We ask at which biaxial strain in the (0001) plane the in-plane stress of HfSe2 (R-3m) reaches -2.319 GPa, within 0.400 GPa, and answer this with rev-vdW-DF2 calculations in Quantum ESPRESSO 7.5. Runs are available at -3, -1.5, +1.5 and +3 % and at no other settings.

At +3 %, the starting point, the result is 3.535 GPa. The value so far is too high. Since more stretching needs more tensile stress, the next run moved to -1.5 %, which gave -2.123 GPa. This is close enough to -2.319 GPa to satisfy the tolerance, and the search stops at this point.